# Finding the pressure that gives MgCdCu2O4 (P4mm) the wanted lattice parameter a

To find out at which pressure the lattice parameter a of MgCdCu2O4 (P4mm) equals 3.8380 Å within 0.0040 Å, a series of r2SCAN+rVV10 runs was made in VASP. We only have calculations at 0, 2.5, 5 and 7.5 GPa, so those are the settings to choose from.

Starting at 0 GPa, we get 3.8930 Å.

The value so far is too high. Since pressure usually shortens the lattice parameters, the next setting to try is 2.5 GPa, which gives 3.8701 Å.

Drawing a straight line through the last two results puts the target near 6.0 GPa. The nearest setting we can use is 5 GPa, with a result of 3.8488 Å.

The direction was right, the distance not yet. The next run, at 7.5 GPa, gives 3.8290 Å.

Neither 5 GPa nor 7.5 GPa gives a result within the tolerance, although the target of 3.8380 Å lies between them and no setting sits in between. The best available is 7.5 GPa, which gives 3.8290 Å. Drawing a straight line between the two results, the target would be reached at roughly 6.4 GPa.

Below is every run from this entry, sorted by when it was made.

\begin{tabular}{lr}
\hline
pressure (GPa) & a (Å) \\
\hline
0 & 3.8930 \\
2.5 & 3.8701 \\
5 & 3.8488 \\
7.5 & 3.8290 \\
\hline
\end{tabular}